Which of 13 films that contain lanthanum has a work function of 3.017 eV, within 0.070 eV? This is answered by calculating the work function of one candidate at a time, with PBE in Quantum ESPRESSO.

Previous calculations provide the mean nearest-neighbour distance of each candidate. They are summarised in the table below.

```json
[
  {"candidate": "BaLaBi(010)", "crystal structure": "Imm2", "film": "7.8 Å", "mean nearest-neighbour distance (Å)": 3.48},
  {"candidate": "La9Mg2In(111)", "crystal structure": "–", "film": "9 Å, Mg at the surface", "mean nearest-neighbour distance (Å)": 3.46},
  {"candidate": "La2BiO2(100)", "crystal structure": "I4/mmm", "film": "4.1 Å", "mean nearest-neighbour distance (Å)": 2.52},
  {"candidate": "La2CuO4(100)", "crystal structure": "I4/mmm", "film": "8.0 Å", "mean nearest-neighbour distance (Å)": 2.16},
  {"candidate": "LaSb(001)", "crystal structure": "rock salt", "film": "16.4 Å", "mean nearest-neighbour distance (Å)": 3.24},
  {"candidate": "LaPd2Sb2(100)", "crystal structure": "P4/nmm", "film": "7.0 Å", "mean nearest-neighbour distance (Å)": 2.78},
  {"candidate": "NaLa2Tl3(110)", "crystal structure": "–", "film": "8 Å, La at the surface", "mean nearest-neighbour distance (Å)": 3.33},
  {"candidate": "LaTe(001)", "crystal structure": "rock salt", "film": "19.5 Å", "mean nearest-neighbour distance (Å)": 3.19},
  {"candidate": "LaY(11-20)", "crystal structure": "R3m", "film": "3.7 Å", "mean nearest-neighbour distance (Å)": 3.44},
  {"candidate": "LaPd2As2(100)", "crystal structure": "I4/mmm", "film": "4.3 Å", "mean nearest-neighbour distance (Å)": 2.59},
  {"candidate": "LaIr2Si2(100)", "crystal structure": "I4/mmm", "film": "4.1 Å", "mean nearest-neighbour distance (Å)": 2.45},
  {"candidate": "LaCoSi(100)", "crystal structure": "P4/nmm", "film": "10.1 Å", "mean nearest-neighbour distance (Å)": 2.48},
  {"candidate": "LaIrSi3(100)", "crystal structure": "I4mm", "film": "8.6 Å", "mean nearest-neighbour distance (Å)": 2.53}
]
```

Among films that contain lanthanum, earlier results suggest that the work function mostly falls as the mean nearest-neighbour distance rises. The search uses this to choose the next candidate.

1. For the first candidate, NaLa2Tl3(110), the calculation gives 3.192 eV.
2. That is above the target. The next candidate therefore has a larger mean nearest-neighbour distance: La9Mg2In(111), at 3.46 Å, which gives 2.997 eV.

It matches the target of 3.017 eV, so the search ends here.